### Selection of a crystal with a given net spin moment per atom from a set of crystals that contain cobalt

Which of 13 crystals that contain cobalt has a net spin moment per atom of 0.17 μB, to within 0.04 μB, is determined by calculating one candidate after another with PBE in VASP.

The candidates are listed below together with their volume per atom, taken from earlier calculations.

\begin{tabular}{lr}
\hline
candidate & volume per atom (Å³) \\
\hline
LaCo2As4 (Fddd) & 20.1 \\
CoCu3Au2 (P2/m) & 13.9 \\
Co2NiRu (P-6m2) & 11.8 \\
CoCuPt2 (P-6m2) & 13.8 \\
CrCo6Ge6 (P6/mmm) & 13.0 \\
CoRhRu2 (P-6m2) & 13.1 \\
Co3NiCu (Imm2) & 11.1 \\
Ba2NbCoO6 (P4/mmm) & 13.7 \\
CoRhAs (Pnma) & 13.2 \\
CoNi2Cu4Ir (Pm) & 12.0 \\
Fe6Co4NiPd (I4/mmm) & 11.9 \\
Ca2CoPd2Sb4 (I4/mmm) & 23.0 \\
GaCo4Bi (P-6m2) & 13.7 \\
\hline
\end{tabular}

For crystals that contain cobalt, a larger volume per atom has been found in earlier results to go mostly with a smaller net spin moment per atom, and the selection was guided accordingly.

1. The search is started with Ca2CoPd2Sb4, which gives 0.08 μB.
2. With the result below the target, LaCo2As4 is selected next for its smaller volume per atom of 20.1 Å³. This yields 0.16 μB.

This is within the tolerance of the target, 0.17 μB, and this crystal is therefore identified as the one sought. The search ended after two runs.